**The minimum direct gap of crystals that contain tellurium compared with a target value**

Which of 14 crystals that contain tellurium has a minimum direct gap of 1.71 eV, within 0.07 eV? The minimum direct gap is calculated with LDA in Quantum ESPRESSO 7.5, one candidate at a time. All structures were first relaxed with r2SCAN. Only then were the listed properties calculated, with a different method.

The table below lists each candidate with its mean atomic mass, which is known in advance.

| candidate | structure | mean atomic mass (u) |
|---|---|---|
| GaAgTeS | I2_12_12_1 | 84 |
| AlGaAg2Te4 | I-4 | 103 |
| ZnTe | zinc blende | 96 |
| ZnAlInTe2S2 | C2 | 75 |
| PbTe | rock salt | 167 |
| ZnCd3Te3Se | R3m | 108 |
| MgTe | NiAs type | 76 |
| CdPbTe2 | P3m1 | 144 |
| Mg2TeS | I-42d | 52 |
| BaPdTe | I4_1md | 124 |
| Cd4Te3Se | I-42m | 114 |
| Mg3Te2Se | C222 | 68 |
| Zn6Te5Se | P31m | 92 |
| Mg4Te3Se | I-42m | 70 |

Earlier data on crystals that contain tellurium show a tendency that helps here. Those with a higher mean atomic mass mostly have a smaller minimum direct gap, and the next candidate is chosen accordingly.

The search starts with CdPbTe2, which gives 1.13 eV. The result falls short, and the next choice is BaPdTe, whose mean atomic mass of 124 u is lower. It yields 0.23 eV. The result for BaPdTe moved away from the target, against the rule of thumb, so the mean atomic mass is not all that counts. The search continues. Since the result lies below the target, we turn to a crystal with a lower mean atomic mass. This is Mg2TeS, at 52 u, and it gives 2.26 eV. A linear estimate from the last two results places the target near a mean atomic mass of 72 u. The closest remaining candidate is Mg4Te3Se, at 70 u. It gives 2.06 eV. A linear estimate through the last two results gives a mean atomic mass of about 102 u. Next is AlGaAg2Te4, with 103 u, the closest among the remaining candidates. The result is 0.51 eV. The last two points, on a straight line, reach the target at a mean atomic mass near 77 u. The nearest candidate still untried is MgTe (76 u), which gives 1.72 eV. That is within the tolerance of the target, and this crystal is the one we wanted.